At what biaxial strain in the (010) plane does MoSnS4 (Pmma) reach a density of 4.63 g/cm³, within 0.01 g/cm³? I worked it out with rev-vdW-DF2 calculations in VASP. For this I'm restricted to runs at -0.8, 0, +0.8 and +1.6 %.

At 0 % the first calculation gives 4.75 g/cm³. So far the value is too high. We know that stretching a crystal usually lowers its density, so the next setting I tried was +0.8 %. It gave 4.69 g/cm³. Fitting a straight line to the last two points puts the target near +1.60 %, so I ran the closest available setting, +1.6 %, and got 4.63 g/cm³. That meets the target within the tolerance, after three runs.